I look among 8 crystals that contain silver for one with a formation energy of -2.01 eV/atom, to within 0.04 eV/atom. Each candidate is calculated in turn with PBE in VASP.

For all candidates the mean atomic mass is known beforehand, as listed here:

| candidate | structure | mean atomic mass (u) |
|---|---|---|
| AgAsS | Pnma | 71.62 |
| Y2Zn8InAg | Pmmm | 76.96 |
| Li4AgAuF10 | Amm2 | 32.66 |
| AlAgPtRu2 | I4mm | 106.41 |
| CrAg6SiO8 | R3 | 53.46 |
| Al8Ni2CuAgPt4 | Imm2 | 80.31 |
| NiCu2Ag3Sn2 | Pm | 93.35 |
| NiAgAu2Sn2 | Cmcm | 132.99 |

I go by a trend from earlier results for crystals that contain silver: the ones with a higher mean atomic mass mostly also have a higher formation energy.

I begin with Y2Zn8InAg and get -0.25 eV/atom. Above target, so I go to Li4AgAuF10, with a lower mean atomic mass of 32.66 u, and get -1.98 eV/atom. This is the crystal I was looking for, and the search ends after two runs.